Calculations with GLLB-SC in GPAW 26.7.0 are used to determine the thickness of a film with (110) faces at which PbS (rock salt) has a minimum direct gap of 3.657 eV, within 0.090 eV. The calculations start from structures previously relaxed with PBEsol. Because the runs were restricted to 4.2, 8.3, 12.5 and 16.7 Å, intermediate settings are not considered here.

Starting at 12.5 Å, the calculation returns 2.089 eV.

Because the value falls short of the target and one run gives no direction, the next calculation is made at 4.2 Å, with the result 3.695 eV. In total two runs were needed, as this result falls within the tolerance.